## Finding the biaxial strain in the (0001) plane that gives ScGaO3 (R32) a chosen strain normal to the plane

At which biaxial strain in the (0001) plane does the strain normal to the plane of ScGaO3 (R32) reach 2.17 %, within 0.20 %? Calculations with SevenNet-l3i5 in SevenNet answer this. Calculations are available only at the following settings: -2.4, -1.2, +1.2 and +2.4 %.

Our starting point is +2.4 %, which gives −2.08 %. The value so far is too low. Since a crystal that is stretched in a plane usually gets thinner across it, the next setting should lie on the side this indicates, so we try −1.2 %. It gives 1.08 %. Taking the last two runs and joining them with a straight line, we expect the target at roughly −2.4 %. The closest available setting, −2.4 %, gives 2.18 %. With this, the target of 2.17 % is met within the tolerance, and the search is complete.